Progress on finding the thickness of a film with (10-10) faces that gives ZnO (wurtzite) the wanted surface energy

Using PBE in Quantum ESPRESSO, we searched for the thickness of a film with (10-10) faces that brings the surface energy of ZnO (wurtzite) to 0.835 J/m², with a tolerance of 0.004 J/m². The calculations could only be carried out at 5.7, 8.5, 11.4 and 14.2 Å, so the answer has to be read from these settings.

A first run at 14.2 Å yielded 0.849 J/m². After the first run, made at an extreme of the range, came out too high, the direction of the search was fixed, and the following run at 8.5 Å produced 0.834 J/m². This lies within the tolerance, so the search ended here after two runs.